Screening crystals that contain oxygen for a target elastic constant C12

We look for a crystal with an elastic constant C12 of 117 GPa, within 2 GPa, among 10 crystals that contain oxygen. Each candidate is calculated separately with PBEsol+U, using SIESTA. The table below gives the mean nearest-neighbour distance of each candidate, taken from earlier calculations.

```
candidate                  mean nearest-neighbour distance (Å)
SnO (rock salt)                                           2.53
GaInCu2O4 (P-3m1)                                         1.92
Li2MoSnO6 (R-3)                                           1.94
CaTiO3 (cubic perovskite)                                 2.10
ZnO (rock salt)                                           2.13
SrTiO3 (cubic perovskite)                                 2.13
ZrGeO4 (I-4m2)                                            1.95
NiO (R-3m)                                                2.09
GaIn2Cu3O6 (P-3m1)                                        1.92
ScIn2Cu3O6 (P-3m1)                                        1.92
```

Among crystals that contain oxygen, a larger mean nearest-neighbour distance has mostly gone together with a higher elastic constant C12 in earlier results, and the search uses this as a guide.

The search starts with GaIn2Cu3O6. Its calculated elastic constant C12 is 81 GPa. As the result falls short of the target, we turn to a crystal with a larger mean nearest-neighbour distance, namely ZnO (2.13 Å), which yields 118 GPa. The result falls within the tolerance, so this crystal is the one sought, found after two runs.